**Search over pressure for a target density in Li2La2Ti3O10 (I4/mmm)**

Calculations with PBEsol in Quantum ESPRESSO were run to find the pressure that brought the density of Li2La2Ti3O10 (I4/mmm) to 5.63 g/cm³ within 0.03 g/cm³. Runs were restricted to 0, 4, 8, 12 and 16 GPa.

The starting point was 0 GPa. The result was 5.12 g/cm³. The last result was too low. The next setting, 8 GPa, was chosen on the side indicated by the fact that pressure raises the density. It gave 5.47 g/cm³. A straight line through the last two runs reached the target at about 11.7 GPa. The nearest available setting was 12 GPa, which gave 5.64 g/cm³. This was within the tolerance, and the search ended after three runs.